At what biaxial strain in the (001) plane does the band gap of BaSrZr2O6 (P4/mmm) come to 3.075 eV, within 0.010 eV? This is settled by calculations with CP2K using optB88-vdW. Structural relaxation preceded the calculations and was performed with r2SCAN. In practice this question can only be addressed at 0, +1, +2 and +3 %, since these are the only settings at which runs are possible.

Starting at 0 %, one obtains 3.233 eV. A value that is too high at the very end of the range leaves only the settings on one side to be tried, and the search accordingly moved to +2 %, where the result was 3.076 eV. This value is within the tolerance of the target, so no further runs were needed, and the search was complete after two runs.